Using GPAW 26.7.0 with PBEsol+D3(BJ), we calculate the maximum zone-centre phonon frequency without LO shift of 16 crystals that contain gallium one at a time, until one reaches 737 cm⁻¹ within 20 cm⁻¹.

The table below lists the volume per atom for each candidate, as known from earlier calculations.

| candidate | structure | volume per atom (Å³) |
|---|---|---|
| LiGa | Fd-3m | 14.049 |
| GaBSbP | P3m1 | 18.636 |
| GaBP2 | P3m1 | 15.479 |
| GaSe | P-6m2 | 23.118 |
| Ga4C | Pm-3m | 15.553 |
| Ga2AsP | P-4m2 | 21.220 |
| GaS | P6_3/mmc | 20.621 |
| GaN | wurtzite | 11.658 |
| GaAs | wurtzite | 22.368 |
| GaIn3N4 | P-43m | 14.206 |
| GaAl3N4 | P-4m2 | 10.702 |
| SrGa2 | P6/mmm | 24.239 |
| Li2Ga2TeSe3 | C2 | 23.637 |
| GaInP2 | P3m1 | 22.304 |
| Ga4Te2SeS | P3m1 | 25.036 |
| GaBP2 | R3m | 15.551 |

Among crystals that contain gallium, a larger volume per atom has mostly gone with a lower maximum zone-centre phonon frequency without LO shift in earlier results, and the search uses this as a guide.

The first candidate is Li2Ga2TeSe3, with a maximum zone-centre phonon frequency without LO shift of 387 cm⁻¹.

Too low. Moving to a smaller volume per atom, we try GaBP2 (P3m1) (15.479 Å³) and get 720 cm⁻¹.

Here the search ends, since this is the crystal that was looked for.